This search covers 13 crystals of space group P-3m1. The target is an entropy at 298 K of 40 J/(K·mol of atoms), with a tolerance of 1 J/(K·mol of atoms), and I calculate the candidates singly with PBEsol in Quantum ESPRESSO 7.5. Here are the known values of the mean nearest-neighbour distance for the candidates, taken from earlier calculations.

| candidate | mean nearest-neighbour distance (Å) |
|---|---|
| BaCd2As2 | 2.84 |
| La2SO2 | 2.52 |
| VMoC2 | 2.12 |
| Sc3Au2Pt | 2.86 |
| Y2O3 | 2.26 |
| CaCd2As2 | 2.76 |
| Al2GaN3 | 2.04 |
| La2S3 | 2.85 |
| Y3Zn2Tl | 3.02 |
| Sc3Ag2Ir | 2.83 |
| CaCd2P2 | 2.67 |
| La2O3 | 2.42 |
| KAu3Se2 | 2.64 |

Earlier results for crystals of space group P-3m1 show that those with a larger mean nearest-neighbour distance mostly have a higher entropy at 298 K, and I used this to guide my choice.

1. Starting with La2O3, I get 26 J/(K·mol of atoms) for the entropy at 298 K.
2. The value is below the target. I therefore chose CaCd2As2, with its larger mean nearest-neighbour distance of 2.76 Å, and got 40 J/(K·mol of atoms).

This crystal meets the target of 40 J/(K·mol of atoms), and I stopped the search here.